The target was a band gap of 2.637 eV for Li8PbO6 (R-3), within 0.005 eV, reached by varying the shear strain between [1-100] and [0001]. The calculations used PBE+D3 in CP2K 2026.2. The crystal structures had been relaxed with PBEsol before these calculations. Runs were possible only at 0, +2.25, +4.5 and +6.75 %.

The search started at 0 %, which gave 2.690 eV.

An initial value above the target, obtained at the limit of the range, left settings on only one side to try. Next was +4.5 %: 2.640 eV.

This was within the tolerance, and the search for 2.637 eV ended after two runs.